Which of the 15 films that contain boron has a density of states near the Fermi level of 0.281 states/eV per atom, to within 0.020 states/eV per atom? The density of states near the Fermi level is calculated for one candidate at a time with PBE in GPAW.

The mean nearest-neighbour distance of each candidate is known from earlier calculations and is listed below.

| candidate | crystal structure | film | mean nearest-neighbour distance (Å) |
|---|---|---|---|
| W4BO(100) | I-4m2 | 4.4 Å | 2.108 |
| Nb3Mo2B5(001) | – | 8 Å, Mo at the surface | 2.050 |
| WB(001) | Cmcm | 9.3 Å | 2.066 |
| Fe2MoB4(001) | Immm | 6.3 Å | 1.952 |
| MnB2(11-20) | P6/mmm | 7.5 Å | 1.876 |
| ZrNbSiB(11-20) | R3m | 6.8 Å | 2.312 |
| Ir2B3(100) | C2/m | 20.9 Å | 1.988 |
| TaV2B3(001) | – | 9 Å, Ta at the surface | 2.006 |
| Co2MoB4(001) | Immm | 18.6 Å | 1.937 |
| LaB12(001) | Fm-3m | 11.4 Å | 1.791 |
| CrFeBP(100) | Pmn2_1 | 3.4 Å | 2.056 |
| TiBe3B2(111) | – | 11 Å, Ti at the surface | 2.012 |
| ScBN2(100) | C2/m | 10.1 Å | 1.647 |
| Ta3B2(100) | P4/mbm | 6.2 Å | 2.141 |
| FeCoB2(100) | Pmn2_1 | 7.5 Å | 1.939 |

Earlier results for films that contain boron show that those with a larger mean nearest-neighbour distance mostly have a higher density of states near the Fermi level, and this guides the choice of the next candidate.

For the first candidate, Ta3B2(100), the result is 0.807 states/eV per atom.

Too high. The next choice is LaB12(001), whose mean nearest-neighbour distance of 1.791 Å is smaller, and it yields 0.218 states/eV per atom.

A straight line through the last two results puts the target at a mean nearest-neighbour distance of about 1.828 Å. Of the remaining candidates, MnB2(11-20) comes closest (1.876 Å), and it gives 0.285 states/eV per atom.

That matches the target within the tolerance, and the search stops.